We looked for a crystal among 10 crystals of space group P4/mmm that contain copper whose maximum zone-centre phonon frequency without LO shift is 220 cm⁻¹, within 8 cm⁻¹, calculating one candidate at a time using PET-OMat-S in UPET. The mean nearest-neighbour distance of each candidate is known from earlier calculations and listed below.

```
candidate	mean nearest-neighbour distance (Å)
CuPbBi2	3.1203
Al3Ni4Cu	2.4845
Al4Ni2CuAg	2.5644
NaCuCl2	2.6672
MgCuSbBr	2.6741
TiTaCu2	2.6431
Cu7Ir	2.5607
InCuAu2	2.8829
La2CuPd	3.1741
MgCuPI	2.7269
```

Earlier data on crystals of space group P4/mmm that contain copper point the way here. Those with a larger mean nearest-neighbour distance mostly show a lower maximum zone-centre phonon frequency without LO shift. Starting with La2CuPd, the calculated maximum zone-centre phonon frequency without LO shift is 109 cm⁻¹. The result lies below the target. We therefore moved to a smaller mean nearest-neighbour distance and tried InCuAu2 (2.8829 Å), which gives 147 cm⁻¹. Too low, so we looked for a smaller mean nearest-neighbour distance. The choice is MgCuSbBr, whose mean nearest-neighbour distance is 2.6741 Å, and the result is 207 cm⁻¹. A linear estimate from the last two results points to a mean nearest-neighbour distance near 2.6289 Å. The closest remaining candidate is TiTaCu2, at 2.6431 Å, which yields 220 cm⁻¹. That settles it. This crystal is the one looked for, after four runs in total.